The share of Sn replaced by Ge at which SnTe (rock salt) reaches the target shear modulus

This search looks for the share of Sn replaced by Ge at which the shear modulus of SnTe (rock salt) equals 31 GPa, with a tolerance of 1 GPa. The calculations are done with PET-MAD-S 1.6 in UPET. Only the settings 0, 25, 50, 75 and 100 % can be computed.

The first run, at 25 %, gives 22 GPa.

The value is below the target, but the direction of change is not yet known. At 75 %, a second run gives 31 GPa.

The target was 31 GPa. This result is within the tolerance, so no further run is needed.